Which of 10 crystals that contain chlorine has a volume per atom of 32.2 Å³, within 0.8 Å³? To answer this, the volume per atom was calculated for one candidate at a time with r2SCAN in VASP.

Below, the candidates are listed together with their mean atomic mass, which is known beforehand.

| candidate | mean atomic mass (u) |
|---|---|
| Sr2TlAsCl2 (P-6m2) | 87.57 |
| Zn2PCl (P-6m2) | 49.30 |
| K2PtCl6 (Fm-3m) | 54.00 |
| SrBrCl (Cmmm) | 67.66 |
| ScP2S4Cl (P4/mmm) | 33.82 |
| CaH2CClO3 (C2/m) | 17.19 |
| Ti4Pb2Cl2O9 (C2/m) | 48.28 |
| Cs2AlTlCl6 (P4/mmm) | 70.99 |
| LiCdCl3 (cubic perovskite) | 45.14 |
| FeH4Cl2O2 (C2/m) | 18.09 |

Since, for crystals that contain chlorine, a higher mean atomic mass has mostly been found together with a larger volume per atom, this trend served as a guide for the choice.

Calculation starts with Zn2PCl, which gives 20.2 Å³.

Since the value is below the target, the next choice is Sr2TlAsCl2, whose mean atomic mass is higher at 87.57 u. The result is 32.2 Å³.

This crystal is therefore the one sought, and the search ends here.